**A target minimum direct gap among crystals of three elements**

I wanted one of 8 crystals of three elements with a minimum direct gap of 3.83 eV, within 0.40 eV. The candidates were calculated one by one with G0W0@LDA in ABINIT 10.8.3. The atomic positions and cells were relaxed with PBE first, and the calculations here were run on those structures.

For each candidate, the mean atomic mass is already available:

| candidate | structure | mean atomic mass (u) |
|---|---|---|
| BPO4 | I-4 | 17.6 |
| SrZrO3 | cubic perovskite | 45.4 |
| InAlSb2 | P-4m2 | 96.3 |
| SiGeO4 | Cmmm | 27.5 |
| KTaO3 | Amm2 | 53.6 |
| NaMgSb | P4/nmm | 56.4 |
| SrHCl | P4/nmm | 41.4 |
| CaLiF3 | cubic perovskite | 20.8 |

For crystals of three elements, earlier results suggest that those with a higher mean atomic mass mostly have a smaller minimum direct gap. That helps narrow down which candidate to try.

BPO4 comes first, at 10.53 eV. Since the result is above the target, I picked a crystal with a higher mean atomic mass, NaMgSb with 56.4 u, and got 1.77 eV. Going by a straight line through the last two results, the target sits at roughly 47.3 u in mean atomic mass. Next is SrZrO3 (45.4 u), the closest match left, at 5.48 eV. The linear estimate from the last two results is a mean atomic mass of about 50.3 u. KTaO3 comes closest among those left, with 53.6 u, and gives 4.37 eV. After four runs, I have to report that the search came up empty. The results and the search rule both point to a mean atomic mass somewhere between 53.6 u and 56.4 u, and there's no untried candidate in that interval. KTaO3's value of 4.37 eV was the nearest we got.